For YScN2 (P4/mmm), which thickness of a film with (110) faces gives an electron affinity of 2.975 eV within 0.010 eV? Calculations with PBE in Quantum ESPRESSO decide. Given: calculations can be carried out at 7.1, 11.8, 16.6 and 21.3 Å and at no intermediate or further setting.

The first run is at 16.6 Å and gives 3.150 eV. The value is too high. One run does not give the direction, so a second run follows at 11.8 Å: 3.113 eV. The last step went the right way but not far enough, so 7.1 Å, further on, is next. It gives 2.972 eV. The result lies within the tolerance around the target 2.975 eV. The search stops after three runs.